Calculations with PET-OMAD-S in UPET were used to find the pressure giving HfNb2N3 (P4/mmm) a lattice parameter a of 3.1086 Å, within 0.0010 Å. The set of settings was fixed in advance at 0, 1.5, 3, 4.5 and 6 GPa, so runs could be made at these values only.

The run at 4.5 GPa came first and gave 3.1068 Å.

The result up to this point was too low, and pressure usually shortens the lattice parameters. The search therefore went on with 3 GPa, which gave 3.1119 Å. The search ended without a match. The settings 3 GPa and 4.5 GPa are neighbours, and their results bracketed 3.1086 Å, yet both fell outside the tolerance. The nearest was 4.5 GPa, at 3.1068 Å. Linear interpolation between them placed the target at about 4.0 GPa.